Screening films with (10-10) faces for a chosen surface energy

Which of these 10 films with (10-10) faces has a surface energy of 2.275 J/m², within 0.060 J/m²? We calculate the surface energy one candidate at a time with PBE in VASP 6.6.1. Earlier calculations give the mean nearest-neighbour distance of each candidate. The table below lists them.

```
candidate,crystal structure,film,mean nearest-neighbour distance (Å)
Co(10-10),P6_3/mmc,8.6 Å,2.4354
CoRh(10-10),NiAs type,6.9 Å,2.5209
CrTe(10-10),NiAs type,14.3 Å,2.8369
VMoAs2(10-10),P-3m1,5.7 Å,2.5417
MgO(10-10),P6_3/mmc,18.3 Å,2.0159
AlSb(10-10),wurtzite,3.8 Å,2.6551
SrMg2(10-10),P6_3/mmc,5.6 Å,3.2715
TiPdGe(10-10),P-62m,3.8 Å,2.5733
HfSi(10-10),NiAs type,9.7 Å,2.6739
NiPtTe2(10-10),P-3m1,3.6 Å,2.6721
```

Earlier results for films with (10-10) faces show that those with a larger mean nearest-neighbour distance mostly have a lower surface energy. We use this to choose the next candidate.

We start with CoRh(10-10): 1.927 J/m². Too low. We move to a smaller mean nearest-neighbour distance and take Co(10-10), with 2.4354 Å, which gives 2.275 J/m². So this crystal is the one we were looking for.